Question: at which biaxial strain in the (0001) plane does the band gap of LaAl2BiO6 (R32) reach 2.45 eV, within 0.01 eV? Calculations with WC in SIESTA are used to find out. Relaxation of the structures was done separately, with PBE, before the runs listed here. Calculations are limited to -1.5, -0.75, 0, +0.75 and +1.5 %.

Beginning with 0 %, the value comes out at 2.54 eV. The value is above the target. To learn the direction, -0.75 % is tried next and gives 2.58 eV. A straight line through the last two runs reaches the target at about +1.69 %. The nearest available setting is +1.5 %, which gives 2.45 eV. Close enough to 2.45 eV. Stopped after three runs.